# Looking for the right formation energy among crystals that contain vanadium

Here the goal is a formation energy of -0.2407 eV/atom, to within 0.0400 eV/atom, and the candidates are 10 crystals that contain vanadium. Using PET-MAD-S 1.6 in UPET, we calculate them one at a time. Earlier calculations already give the volume per atom of each candidate, as listed below.

```
candidate	volume per atom (Å³)
NbV2Mo2C5 (I4/mmm)	10.082
Ti2V2CN3 (Pmm2)	9.215
NbVSi2 (Pmmm)	14.418
VWN2 (P-3m1)	9.391
NbV3C2N2 (Pmm2)	9.454
ThVB4 (Cmmm)	10.754
TiVSi4 (F222)	13.110
TiVSi4 (Amm2)	13.353
V3WC4 (P-3m1)	9.524
Ta2Nb3VN6 (P3m1)	10.495
```

Past results for crystals that contain vanadium point the way, since a larger volume per atom in these crystals has mostly come with a higher formation energy.

We start with TiVSi4 (Amm2), which comes out at -0.4300 eV/atom.

The value lies below the target. A crystal with a larger volume per atom should help, so NbVSi2 (14.418 Å³) is next, giving -0.2631 eV/atom.

That matches the target of -0.2407 eV/atom, so this crystal is the one the search was after.